**A search of crystals of space group P4/mmm for a chosen maximum zone-centre phonon frequency without LO shift**

This entry searches 14 crystals of space group P4/mmm for one whose maximum zone-centre phonon frequency without LO shift is 226.58 cm⁻¹ to within 20.00 cm⁻¹. Candidates are calculated one after another with MACE-MPA-0, using MACE. Earlier calculations have already provided the mean nearest-neighbour distance of every candidate, summarised in the table that follows.

```
candidate	mean nearest-neighbour distance (Å)
CsSnI2Cl	3.2215
SrTiGa2O6	2.0526
InPbS2	2.9288
TiAl2Cu	2.7180
BaCa2Sn3O9	2.2102
KLaTi2O6	2.1158
FeNiO2	2.1549
CoCu9Pt2	2.5824
Sr2TaBiO6	2.2403
Ti2SnPbS6	2.5519
ZnPd5Se	2.6197
Lu8Te3SO8	2.3875
La2LuAlO6	2.1054
BaCa2PbSe	3.0817
```

Earlier results for crystals of space group P4/mmm point to a tendency for the maximum zone-centre phonon frequency without LO shift to be lower when the mean nearest-neighbour distance is larger, and the search makes use of this.

1. The search opens with CsSnI2Cl, for which the result is 57.31 cm⁻¹.
2. That is too low, so a crystal with a smaller mean nearest-neighbour distance is chosen next: InPbS2, whose mean nearest-neighbour distance is 2.9288 Å. It gives 144.70 cm⁻¹.
3. Following a straight line through the last two results, the target should lie at a mean nearest-neighbour distance of about 2.6546 Å. The nearest candidate still available is ZnPd5Se, with 2.6197 Å, and it gives 182.29 cm⁻¹.
4. The last two results, taken on a straight line, point to a mean nearest-neighbour distance of about 2.2555 Å, so Sr2TaBiO6 is chosen, whose mean nearest-neighbour distance of 2.2403 Å is closest among those left. It gives 751.10 cm⁻¹.
5. A straight line through the last two results puts the target at a mean nearest-neighbour distance of about 2.5902 Å. Of the candidates left, CoCu9Pt2 comes nearest, at 2.5824 Å, and gives 225.12 cm⁻¹.

This result lies within the tolerance, and the crystal is the one sought.